Locating a specified shear modulus among crystals that contain oxygen

Which of 11 crystals that contain oxygen has a shear modulus of 96 GPa within 3 GPa? Candidates are calculated one at a time with WC in SIESTA 5.4.2. Formation energy for each candidate, from earlier calculations:

```
candidate                  formation energy (eV/atom)
Y2AuO4 (I4/mmm)                                -2.608
HfWO5 (Pmma)                                   -2.827
BeO (zinc blende)                              -2.811
Mg3SeO2 (P-3m1)                                -2.024
CaZn3O4 (Amm2)                                 -1.931
Ti2N2O (I4/mmm)                                -2.223
NbAlO4 (P2/c)                                  -2.919
Sr2TiPbO6 (Fm-3m)                              -2.613
KNa3O2 (Pn-3m)                                 -1.207
Zn3CdO4 (Amm2)                                 -1.439
BaZrO3 (cubic perovskite)                      -3.536
```

For crystals that contain oxygen, earlier results show that those with a higher formation energy mostly have a lower shear modulus. The next candidate is chosen on this basis.

First run: Sr2TiPbO6, giving 71 GPa.

The result is below the target, so the next candidate has a lower formation energy: NbAlO4, at -2.919 eV/atom. It gives 94 GPa.

The target of 96 GPa is met by this crystal, and the search stops here.